# Searching crystals that contain sulfur for a target minimum direct gap

Among 13 crystals that contain sulfur, we seek one whose minimum direct gap is 5.11 eV, to within 0.20 eV. Runs in SIESTA with WC give the minimum direct gap candidate by candidate. Structure relaxation precedes these calculations and uses PBEsol. The mean atomic mass of each candidate, known beforehand, appears below.

| candidate | mean atomic mass (u) |
|---|---|
| AlAgTeS (I2_12_12_1) | 74 |
| CdPb5S6 (C2/m) | 112 |
| Mg4Pb4SeS7 (Cm) | 77 |
| AgAuS (Cmcm) | 112 |
| K2BaS2 (P-3m1) | 56 |
| YAlS3 (Imma) | 42 |
| Na5InS4 (P2_1/m) | 36 |
| Si2Se3S (C2) | 54 |
| Pb2SeS (R-3m) | 131 |
| HfTiS4 (P2_1/m) | 59 |
| Na2SO4 (Fddd) | 20 |
| ZnBe3Se2S2 (R3m) | 39 |
| CsSO2F (Pnma) | 43 |

The choice follows a trend seen in earlier results for crystals that contain sulfur. Those with a higher mean atomic mass mostly have a smaller minimum direct gap.

For ZnBe3Se2S2, the first candidate, the calculation gives 2.99 eV. The result stays under the target. The next candidate, Na2SO4, has a lower mean atomic mass (20 u) and gives 5.19 eV. The result matches the target of 5.11 eV within the tolerance. This is the crystal the search looks for.